**Searching crystals of space group I4/mmm that contain germanium for a wanted formation energy**

Among 11 crystals of space group I4/mmm that contain germanium, we want one whose formation energy is -0.449 eV/atom, within 0.010 eV/atom. The formation energy comes from PBE+U calculations in VASP 6.6.1, one crystal at a time.

For each candidate, the volume per atom is known from earlier work. Here are the values.

| candidate | volume per atom (Å³) |
|---|---|
| Eu2Ru5Ge9 | 17.1 |
| EuNi2Ge3 | 17.7 |
| BaEu2Rh4Ge16 | 20.8 |
| Eu4PdGe12 | 21.2 |
| BaEu2Ir4Ge16 | 21.0 |
| Eu3Pt4Ge16 | 21.3 |
| Ba2GdRu4Ge16 | 21.0 |
| Gd4Co4Ge7 | 17.4 |
| VIn6Ge2O9 | 15.8 |
| GdTm2Mn6Ge6 | 16.7 |
| Gd2Zr2Co4Ge7 | 16.4 |

Which candidate comes next? For crystals of space group I4/mmm that contain germanium, earlier results help. A larger volume per atom there mostly means a higher formation energy. Candidate 1 is Gd2Zr2Co4Ge7. We get a formation energy of -0.558 eV/atom. The result is too low. Next comes a crystal with a larger volume per atom. We take Eu2Ru5Ge9 (17.1 Å³) and get -0.154 eV/atom. A straight line through the last two results puts the target at a volume per atom of about 16.6 Å³. Of the crystals left, GdTm2Mn6Ge6 comes nearest, with 16.7 Å³. It gives -0.455 eV/atom. This is the crystal we were looking for.